# Searching crystals that contain germanium for a wanted minimum direct gap

Which of 9 crystals that contain germanium has a minimum direct gap of 1.72 eV, within 0.20 eV? We calculate the minimum direct gap for one candidate at a time. Each run uses optB88-vdW in VASP 6.6.1. Structure relaxation was done separately, with PBEsol.

We already have the mean atomic mass of each candidate. The table shows these values.

```
candidate       structure  mean atomic mass (u)
K2Ge2I3Br3             Cm                  84.4
Hf2GeO6             P-3m1                  58.4
Cd4SiGeO8             I-4                  48.5
SiGeO4                I-4                  27.5
Sc2SiGeO7              Cm                  27.5
Tl2Ge2I3Br3            Cm                 117.4
Si5Ge                C2/m                  35.5
Si2Ge3Sn             C222                  65.5
TiPtGe       half-Heusler                 105.2
```

For crystals that contain germanium, earlier results link two properties. A higher mean atomic mass mostly comes with a smaller minimum direct gap. We pick candidates with this in mind.

First comes Tl2Ge2I3Br3. The calculated minimum direct gap is 0.68 eV. The last result is too low. We therefore try TiPtGe, whose mean atomic mass of 105.2 u is lower. This gives 1.78 eV. This crystal meets the tolerance. The search ends after two runs.